Among 11 crystals of the Cu3Au type, we look for a bulk modulus of 268 GPa within 8 GPa, computing each candidate with PBEsol in VASP 6.6.1.

We take the mean nearest-neighbour distance of each candidate from earlier calculations and collect it in the table below.

| candidate | mean nearest-neighbour distance (Å) |
|---|---|
| SrLi3 | 3.5155 |
| Al3In | 2.9763 |
| Pt3Sn | 2.8325 |
| Ag3Bi | 3.0298 |
| Co3Ge | 2.4859 |
| AgMo3 | 2.7918 |
| AlCu3 | 2.5714 |
| ZnPt3 | 2.7397 |
| Mn3Pt | 2.5398 |
| Hf3Ti | 3.0600 |
| ZnNi3 | 2.4909 |

Among crystals of the Cu3Au type, a larger mean nearest-neighbour distance has mostly gone together with a lower bulk modulus in earlier results, and the search makes use of this.

The first candidate is Hf3Ti, and its bulk modulus comes out as 110 GPa.

Too low. Next comes Mn3Pt, with a smaller mean nearest-neighbour distance of 2.5398 Å. We obtain 293 GPa.

A straight line through the last two results puts the target at a mean nearest-neighbour distance of about 2.6109 Å. Among the remaining candidates AlCu3 comes nearest (2.5714 Å), and it gives 150 GPa.

The search ends here without a match. The results so far and the search rule place the wanted mean nearest-neighbour distance between 2.5398 Å and 2.5714 Å, but none of the untried candidates falls in that range. The closest value comes from Mn3Pt, at 293 GPa.